This part records a search among 11 crystals that contain phosphorus for a transverse speed of sound of 3.25 km/s, within 0.06 km/s. Each candidate was calculated on its own with SevenNet-l3i5 in SevenNet. The table below gives the known mean atomic mass of every candidate.

<table>
<tr><th>candidate</th><th>structure</th><th>mean atomic mass (u)</th></tr>
<tr><td>GaIn3Sb2P2</td><td>R3m</td><td>90</td></tr>
<tr><td>Ga4In4SbAs6P</td><td>Pm</td><td>84</td></tr>
<tr><td>GaInP2N4O2</td><td>P1</td><td>33</td></tr>
<tr><td>Ga4In4As3P5</td><td>Cm</td><td>70</td></tr>
<tr><td>Al2In3As3P2</td><td>Cm</td><td>69</td></tr>
<tr><td>In3AuAs3P</td><td>Amm2</td><td>100</td></tr>
<tr><td>Al2Ga2AsP3</td><td>Fmm2</td><td>45</td></tr>
<tr><td>NiP2</td><td>C2/c</td><td>40</td></tr>
<tr><td>Al4SbP3</td><td>Amm2</td><td>40</td></tr>
<tr><td>LiIn3P2Te2</td><td>P-4m2</td><td>84</td></tr>
<tr><td>YPO4</td><td>I4_1/amd</td><td>31</td></tr>
</table>

For crystals that contain phosphorus, the earlier data suggest a pattern: the mean atomic mass and the transverse speed of sound mostly move in opposite directions. So when I needed a lower transverse speed of sound, I looked at candidates with a higher mean atomic mass. For the first candidate, GaInP2N4O2, I obtained 3.44 km/s. Since the result was too high, the next candidate needed a higher mean atomic mass. I chose NiP2, with 40 u, and got 3.27 km/s. That matches the target of 3.25 km/s within the tolerance, which makes this crystal the one sought. The search took two runs.